**Screening crystals of space group Cmcm that contain oxygen for a given band gap**

The task is to find, among 8 crystals of space group Cmcm that contain oxygen, one whose band gap is 1.725 eV to within 0.200 eV. Each candidate is calculated in turn with SCAN in VASP. Keep in mind that the structures were not relaxed with the same method: the relaxation was done with r2SCAN. To guide the search we use the mean atomic mass, already known for each candidate and listed below.

| candidate | mean atomic mass (u) |
|---|---|
| NbCrO4 | 34.82 |
| CrSbO4 | 39.63 |
| CrPO4 | 24.49 |
| Ca4BiAsO | 65.74 |
| VFeO4 | 28.46 |
| MgSO4 | 20.06 |
| MgTi2O5 | 25.00 |
| K2TeOF4 | 37.22 |

For crystals of space group Cmcm that contain oxygen, earlier results give a useful rule: the mean atomic mass and the band gap mostly move in opposite directions, so a higher mean atomic mass points to a smaller band gap. We let this guide the search. For VFeO4, our first candidate, the calculation gives 0.756 eV. We fell short, so next comes MgSO4, whose mean atomic mass of 20.06 u is lower. Its result is 6.554 eV. From the last two results, a straight line suggests a mean atomic mass of roughly 27.06 u. Among the candidates still open, MgTi2O5 is closest with 25.00 u. It gives 3.258 eV. After three runs, the search ends without a match. The results so far, together with the rule that guided the search, place the wanted crystal at a mean atomic mass between 25.00 u and 28.46 u, but none of the untried candidates falls in that range. The closest result was that of VFeO4, at 0.756 eV.